The target is an electron affinity of 2.8 eV, within 0.1 eV. The candidates are 9 films that contain oxygen. Each run uses LDA in GPAW on one candidate. The table shows the band gap for each candidate. These values were obtained in earlier calculations.

```
candidate        crystal structure                   film  band gap (eV)
Ge3S2O4(101)                     –  7 Å, S at the surface          1.038
SnSiO4(010)                   Cmmm                 12.7 Å          1.705
HfGeO4(100)                   Cmmm                  6.5 Å          1.801
SiO2(001)                 P4_32_12                  8.6 Å          3.665
Ga2O3(0001)                   R-3c                  6.7 Å          3.144
Bi2TeO2(100)                I4/mmm                  3.9 Å          0.817
ZnSnO3(001)                   C2/m                  5.8 Å          2.014
Si2N2O(110)                 Cmc2_1                 18.7 Å          3.753
CaHfO2F2(11-20)                R3m                  3.7 Å          4.663
```

Among films that contain oxygen, a larger band gap mostly goes with a smaller electron affinity. The search uses this to pick candidates.

The search starts with ZnSnO3(001). The result is 5.9 eV.

Too high a value calls for a larger band gap. The next candidate is CaHfO2F2(11-20), at 4.663 eV. The result is 1.9 eV.

The last two results define a straight line. It reaches the target at a band gap of about 4.067 eV. Si2N2O(110) is nearest among those left, at 3.753 eV, and it gives 3.2 eV.

This search found no crystal that meets the target of 2.8 eV. After three runs, the expected band gap lies between 3.753 eV and 4.663 eV. None of the candidates not yet tried has a value there. The closest result came from Si2N2O(110), at 3.2 eV.